For MgZnSe2 (P3m1), I searched for the strain along [0001] under uniaxial stress that sets its minimum direct gap to 2.139 eV, within 0.010 eV, using r2SCAN in GPAW 26.7.0. I could only run the calculations at 0, +1.5, +3 and +4.5 %, so the answer has to come from those settings.

At 0 %, the result is 2.252 eV.

At the edge of the available range, the first setting gives a value above the target. The search is thus restricted to one side. Setting +3 % is tried next and yields 2.137 eV.

That is close enough to the target of 2.139 eV, so the search ends after two runs.